We want to find the biaxial strain in the (001) plane at which W3MoO12 (P4) has a band gap of 0.69 eV, to within 0.03 eV, using PBE in the unnamed code. Runs are only possible at the following settings: -1.5, -0.75, 0, +0.75 and +1.5 %.

Starting from 0 %, the result is 0.46 eV.

Since the value is too low and one point alone gives no direction, we try +1.5 % next, which yields 0.20 eV.

Drawing a straight line through the last two results puts the target near −1.33 %, so we run at −1.5 %, the closest setting available, and get 0.86 eV.

The linear estimate from the last two runs is about −0.73 %. The closest setting we can use is −0.75 %, which yields 0.67 eV.

That is close enough to the target of 0.69 eV, and no further runs are needed.